Among 10 crystals that contain germanium, the search is for one with a longitudinal speed of sound of 3.4 km/s within 0.2 km/s, using PET-MAD-S 1.6 calculations in UPET, one candidate at a time. Earlier calculations give the volume per atom of each candidate, as listed below.

| candidate | structure | volume per atom (Å³) |
|---|---|---|
| Si4GeC5 | P3m1 | 10.67 |
| WMoSi2Ge2 | Amm2 | 14.14 |
| TiVSiGe | Pm | 14.39 |
| CuGeAsSe | R3m | 21.88 |
| TlAgGeF6 | F-43m | 16.84 |
| NbW2SiGe5 | Cm | 15.14 |
| Si3Ge2Sn3 | Cm | 26.19 |
| KAgGeS3 | P2_1 | 25.46 |
| Ge2PbTe3 | P-3m1 | 29.41 |
| Si5Ge | P3m1 | 20.55 |

The choice draws on earlier results for crystals that contain germanium: those with a larger volume per atom mostly show a lower longitudinal speed of sound.

Starting with Si4GeC5, the calculation gives 10.6 km/s. With the result too high, Si3Ge2Sn3 is chosen for its larger volume per atom of 26.19 Å³. It yields 4.6 km/s. From a linear estimate through the last two results, the target lies near a volume per atom of 29.29 Å³. The closest remaining candidate is Ge2PbTe3, at 29.41 Å³, which gives 3.5 km/s. Here the search stops, since this crystal meets the target within the tolerance.